We search 8 crystals of space group Pbam for a volume per atom of 22.10 Å³, within 0.50 Å³, using PBE+U calculations in VASP, one candidate after another.

Each candidate's mean atomic mass is given below. It does not need to be calculated:

| candidate | mean atomic mass (u) |
|---|---|
| CsMnOF3 | 43 |
| RbMnOF3 | 36 |
| EuFeC4 | 43 |
| MnPtPbO4 | 74 |
| Gd5Cd2Sb6 | 134 |
| Eu2GaNi2 | 98 |
| Sr3Eu2Mg2P6 | 62 |
| KMnOF3 | 28 |

For crystals of space group Pbam, the mean atomic mass and the volume per atom mostly rise together in earlier results, with a higher mean atomic mass going with a larger volume per atom. The choice below follows this.

1. The first candidate is Gd5Cd2Sb6, with a volume per atom of 29.20 Å³.
2. With the value above the target, Eu2GaNi2 is chosen for its lower mean atomic mass of 98 u. It yields 22.02 Å³.

That is within the tolerance, so this crystal is the answer, found after two runs.